### Tuning the minimum direct gap of Cu3BiS3 (R-3) by biaxial strain in the (0001) plane

Task: find the biaxial strain in the (0001) plane at which Cu3BiS3 (R-3) has a minimum direct gap of 0.692 eV ± 0.010 eV, using PBE in CP2K 2026.2. Calculations are limited to the settings -1.6, -0.8, 0, +0.8 and +1.6 %.

The run at -1.6 % comes first and returns 0.745 eV. The first run used an end setting of the range and its result was too high, so only settings on one side remain. The next is 0 %, which gives 0.608 eV. A linear estimate based on the last two runs gives about -0.98 %. The closest setting available is -0.8 %, with 0.686 eV. After three runs, the search ends at -0.8 % with 0.686 eV, which meets the target of 0.692 eV.

For reference, the following table collects the runs described above in the order in which they were made.

| strain (%) | minimum direct gap (eV) |
|---|---|
| -1.6 | 0.745 |
| 0 | 0.608 |
| -0.8 | 0.686 |